# On the choice of share of Sb replaced by As that gives FeSbS (P2_1/c) a desired density

For FeSbS (P2_1/c), the aim is to find the share of Sb replaced by As at which the density comes to 6.676 g/cm³ within 0.040 g/cm³. Calculations with PBEsol, carried out in VASP, settle the matter. The search is confined to the settings 0, 25, 50, 75 and 100 %, since these are the only ones at which a run can be made.

Starting at 0 %, one obtains 7.261 g/cm³. The search began at an end of the available settings, where the result proved too high. With every remaining option on the opposite side, the natural next step was 25 %, and it produced 7.073 g/cm³.

Taking the last two results as lying on a straight line gives an estimate of about 78 % for the target. The closest setting available is 75 %, where the calculation gives 6.691 g/cm³. With this value inside the tolerance, the search comes to an end.

The table below summarises the full sequence of runs just described, from the first to the last.

| share replaced (%) | density (g/cm³) |
|---|---|
| 0 | 7.261 |
| 25 | 7.073 |
| 75 | 6.691 |